**Which pressure gives Si3GeO8 (Immm) the wanted minimum direct gap?**

The question here is at which pressure the minimum direct gap of Si3GeO8 (Immm) reaches 4.34 eV, within 0.02 eV. Calculations with optB88-vdW in VASP 6.6.1 answer it. The structures were not relaxed with the same method. That step had been done with PBEsol beforehand. One thing to be aware of is that the setting cannot be varied freely. Runs are possible at 0, 2, 4, 6 and 8 GPa and at no other values.

At 4 GPa, the starting point, the result is 4.15 eV. Since the result falls short and one run says nothing about the direction, the next step is simply a test at 0 GPa. That gives 3.97 eV. The last two points, joined by a straight line, hit the target at about 8.2 GPa. The nearest setting to that is 8 GPa, which comes out at 4.33 eV. So 8 GPa does it, with 4.33 eV against a target of 4.34 eV. In total the search needed three runs.